## Maximum zone-centre phonon frequency without LO shift of ZnSnO3 (R3c) as a function of strain along [0001] under uniaxial stress

At which strain along [0001] under uniaxial stress does the maximum zone-centre phonon frequency without LO shift of ZnSnO3 (R3c) come to 698.94 cm⁻¹, within 0.60 cm⁻¹? Runs with r2SCAN in the unnamed code were made to find out. Only the settings 0, +0.75, +1.5 and +2.25 % were available for the runs.

The search began at 0 %, which gave 700.60 cm⁻¹. With the first run already at the end of the available settings and its result too high, only one side was left to search. The run at +0.75 % followed and gave 697.49 cm⁻¹. The search ended without a match. The settings 0 % and +0.75 % are neighbours, and their results bracketed 698.94 cm⁻¹, yet both fell outside the tolerance. The nearest was +0.75 %, at 697.49 cm⁻¹. Linear interpolation between them placed the target at about +0.40 %.